**SnSiO4 (Cmmm): finding the biaxial strain in the (100) plane that gives the wanted strain normal to the plane**

At which biaxial strain in the (100) plane does the strain normal to the plane of SnSiO4 (Cmmm) reach −1.13 %, within 0.10 %? I answered this with rigid-ion Morse calculations in LAMMPS. I have -1.6, -0.8, +0.8 and +1.6 % to choose from when setting up runs, and nothing in between.

Starting at +0.8 %, I get −0.61 %.

The result so far is too high. Since a crystal that is stretched in a plane usually gets thinner across it, I moved to +1.6 %, which gives −1.19 %. That is within the tolerance, so the search ends here.